Finding the share of P replaced by N that gives AlGa2InP4 (P-42m) a chosen volume per atom

The question is at which share of P replaced by N the volume per atom of AlGa2InP4 (P-42m) reaches 18.93 Å³, within 0.40 Å³. We answer it with PBEsol calculations in VASP. The runs can only be carried out at the following settings: 0, 25, 50 and 75 %.

We start at 75 % and obtain 14.12 Å³. We started at the edge of the range of settings, and the value obtained there falls short of the target. This leaves only one side open. The second step therefore takes 50 %, and the calculation returns 16.27 Å³. From a linear estimate through the two most recent runs, the target should lie at about 19 %. The next run is at 25 %, the nearest available setting, and gives 18.69 Å³. With this, the target of 18.93 Å³ is met within the tolerance, and the search stops.